To settle which pressure yields a volume per atom of 25.81 Å³ for AlIn2SbAs2 (P3m1), within 0.10 Å³, a series of SCAN calculations was run in GPAW 26.7.0. Runs are available at 0, 2, 4 and 6 GPa and at no other settings.

To begin with, a run at 0 GPa gives 28.22 Å³.
So far the result is too high. Physics offers a guide here: pressure lowers the volume per atom. Following that hint, the next run uses 4 GPa and yields 26.53 Å³.
A linear estimate from the last two runs points to roughly 5.7 GPa, so the next run uses the nearest available setting, 6 GPa, and yields 25.83 Å³.
This is within the tolerance of the target value, so no further runs are needed.

Gathered in one place, the runs look like this, listed from first to last.

\begin{tabular}{lr}
\hline
pressure (GPa) & volume per atom (Å³) \\
\hline
0 & 28.22 \\
4 & 26.53 \\
6 & 25.83 \\
\hline
\end{tabular}